A shear modulus target and a screen of crystals that contain nitrogen

The question is which of 13 crystals that contain nitrogen has a shear modulus of 75.5 GPa, within 5.0 GPa. The shear modulus is calculated with SevenNet-l3i5+D3(BJ) in SevenNet, one candidate at a time. Earlier calculations give the volume per atom of every candidate, listed below.

| candidate | structure | volume per atom (Å³) |
|---|---|---|
| AlGa2As3N6 | Cm | 13.3 |
| YAlN2 | P3m1 | 14.2 |
| Sc2GaInN4 | P-42m | 13.8 |
| Si5PbN8 | R-3m | 9.4 |
| Sc3AlIn2N6 | Cm | 11.4 |
| YSc5In2N8 | R3m | 12.0 |
| RbGaH8N4 | P4/n | 10.3 |
| HfSi4GeN8 | Pm | 11.8 |
| Ge5SnN8 | I-4 | 12.0 |
| AgCNO | P2_1/m | 14.4 |
| YSc2In2N5 | C2/m | 12.5 |
| YSc2In3N6 | C2/m | 12.6 |
| Ge5SnN8 | R-3m | 10.7 |

Among crystals that contain nitrogen, a larger volume per atom mostly goes with a lower shear modulus, at least in earlier results. That is a useful guide here.

The first candidate is AlGa2As3N6, and its shear modulus comes out as 40.0 GPa. That is too low, so a crystal with a smaller volume per atom comes next: YSc5In2N8, whose volume per atom is 12.0 Å³. It gives 109.3 GPa. Drawing a straight line through the last two points, the target sits near a volume per atom of 12.6 Å³. The closest remaining candidate is YSc2In3N6 at 12.6 Å³, which gives 89.0 GPa. So the search ends without a match. Going by the results so far and the rule that guided the search, the crystal we want should have a volume per atom between 12.6 Å³ and 13.3 Å³, but none of the untried candidates lies in that window. The closest I got was YSc2In3N6, at 89.0 GPa.